Among 8 crystals that contain nickel, a crystal with a volume per atom of 22.5 Å³, within 0.5 Å³, was sought. Candidates were calculated one after another with PBE in VASP.

The known values of mean atomic mass for the candidates were:

| candidate | mean atomic mass (u) |
|---|---|
| Sr2AlNi2 (Fdd2) | 63.92 |
| TmNiB2 (Pnma) | 62.31 |
| PrNi2Sn3 (Cmcm) | 102.40 |
| Nb2GaNi3 (P6_3/mmc) | 71.94 |
| VMnGaNi (P-43m) | 58.57 |
| Ba2SrNiP3 (Cmce) | 73.41 |
| TiCoNi2 (Amm2) | 56.05 |
| FeCoNi2B4 (Pmm2) | 34.43 |

Among crystals that contain nickel, a higher mean atomic mass had mostly gone with a larger volume per atom in earlier results, and the candidates were chosen accordingly. The first candidate, TiCoNi2, gave a volume per atom of 11.6 Å³. A result that low called for a higher mean atomic mass. The next candidate, Ba2SrNiP3, with a mean atomic mass of 73.41 u, gave 28.1 Å³. A linear estimate from the last two results placed the target near a mean atomic mass of 67.52 u. The closest remaining candidate was Sr2AlNi2, at 63.92 u, which gave 22.7 Å³. The result matched the target of 22.5 Å³ within the tolerance, so this crystal was the one sought.